Calculations with LDA in VASP 6.6.1 are made for one candidate at a time, to find which of 12 crystals of space group I-4m2 has a density of 6.63 g/cm³ within 0.10 g/cm³.

For every candidate, the mean atomic mass is already available, as listed below.

```json
[
  {"candidate": "SiC", "mean atomic mass (u)": 20.0},
  {"candidate": "Li2InFeO4", "mean atomic mass (u)": 31.1},
  {"candidate": "LaNbSi2O8", "mean atomic mass (u)": 34.7},
  {"candidate": "Mg2CdHg2Se5", "mean atomic mass (u)": 95.7},
  {"candidate": "RbHg2AsSe", "mean atomic mass (u)": 128.1},
  {"candidate": "In2BBi2P", "mean atomic mass (u)": 114.9},
  {"candidate": "InB2Sb2As", "mean atomic mass (u)": 75.8},
  {"candidate": "ZrTiO4", "mean atomic mass (u)": 33.8},
  {"candidate": "ScGeBiTe4", "mean atomic mass (u)": 119.6},
  {"candidate": "LiLaSb2O7", "mean atomic mass (u)": 45.6},
  {"candidate": "TiNbCN", "mean atomic mass (u)": 41.7},
  {"candidate": "GeBiSbS4", "mean atomic mass (u)": 75.9}
]
```

It is known from earlier results for crystals of space group I-4m2 that the density is mostly higher when the mean atomic mass is higher. The search is directed accordingly.

For SiC, taken first, the density is found to be 3.20 g/cm³. Too low a value is obtained, so the search moves to a higher mean atomic mass. For RbHg2AsSe, with 128.1 u, the result is 6.58 g/cm³. The target is met by this crystal, so no further candidates are examined.